To find a crystal with a density of 2.67 g/cm³ (within 0.20 g/cm³) among 9 crystals that contain tin, I ran PET-OMat-S calculations in UPET 0.3.1, one candidate after another. The mean atomic mass of each candidate, which was already available, is shown in the table that follows.

| candidate | mean atomic mass (u) |
|---|---|
| ZnSnP2 (P-4m2) | 61.5 |
| Na2MgSn (P6_3/mmc) | 47.2 |
| Sn8Te7S (Pmmm) | 117.2 |
| CdSnPN (P3m1) | 69.0 |
| TiNiSn (half-Heusler) | 75.1 |
| HfAg5Sn2 (Pmm2) | 119.4 |
| Sc2Ag2Sn (P4/mbm) | 84.9 |
| Ge3Sn (P-3m1) | 84.1 |
| SnBi (CsCl type) | 163.8 |

Earlier results for crystals that contain tin show that those with a higher mean atomic mass mostly have a higher density, and I used that to guide the choice. I started with SnBi, which came out at 9.18 g/cm³. Too high, so I moved to a crystal with a lower mean atomic mass, namely ZnSnP2 (61.5 u), which gave 4.40 g/cm³. Being above the target, this pointed towards a lower mean atomic mass, so I took Na2MgSn next, with a mean atomic mass of 47.2 u, and got 2.79 g/cm³. This crystal fits the target, so no further candidates needed checking.